Search over biaxial strain in the (001) plane for Ga (Cmce). Target density: 6.085 g/cm³ within 0.010 g/cm³. Each run is a PBEsol calculation in GPAW 26.7.0. The choice is limited to -4.5, -3, -1.5 and 0 %. Runs at other settings are not possible.

Run 1, at 0 %: 5.970 g/cm³. The value so far is too low. It is known that stretching a crystal usually lowers its density. So the next setting is -1.5 %. It gives 6.082 g/cm³. This lies within the tolerance. The search ends.